The biaxial strain in the (001) plane that gives Mg4Te3S (P-4m2) a chosen mean nearest-neighbour distance

Calculations with optB88-vdW, run in SIESTA, were used to find the biaxial strain in the (001) plane that brings the mean nearest-neighbour distance of Mg4Te3S (P-4m2) to 2.7079 Å, allowing a deviation of 0.0006 Å. For this question the available runs cover -0.75, 0, +0.75 and +1.5 % only.

Starting at +0.75 %, the calculation gives 2.7037 Å.

Given that stretching a crystal usually moves its atoms apart, a result that is too low calls for a move toward +1.5 %. The run there gives 2.7079 Å. The value is close enough to the target of 2.7079 Å, which ends the search after two runs.